Target: a band gap of 1.9 eV, within 0.1 eV. Candidates: 16 crystals that contain indium. Method: r2SCAN in VASP, one calculation per candidate. The table below shows each candidate's mean nearest-neighbour distance, as found in earlier calculations.

```
candidate       structure  mean nearest-neighbour distance (Å)
In6As5P                Pm                                 2.62
In5SbP2N2             R3m                                 2.36
AlInP2                 Cm                                 2.41
Sc2GaInN4           P-42m                                 2.04
Ta4InTe4Se4         F-43m                                 2.61
ScIn3N4             P-43m                                 2.13
Sc2GaInN4            P4mm                                 2.17
In2Ag9Au             Cmmm                                 2.90
GaIn3Sb2As2          Pmm2                                 2.65
Y2AlInN4             P3m1                                 2.09
Al2GaIn3Sb4As2         C2                                 2.75
AlIn3N4              P3m1                                 2.05
GaIn3N4                Pc                                 2.05
In6Sb3PN2              Cm                                 2.44
ScAlIn2N4             R3m                                 2.22
InAgBr4            P2_1/c                                 2.68
```

In earlier results for crystals that contain indium, a smaller band gap mostly came with a larger mean nearest-neighbour distance, so the mean nearest-neighbour distance serves as a guide.

The search opens with Ta4InTe4Se4, and the result is 0.0 eV. Below target. Next is Sc2GaInN4 (P-42m), chosen for its smaller mean nearest-neighbour distance (2.04 Å), and it gives 2.0 eV. That matches 1.9 eV closely enough, so this crystal is the one.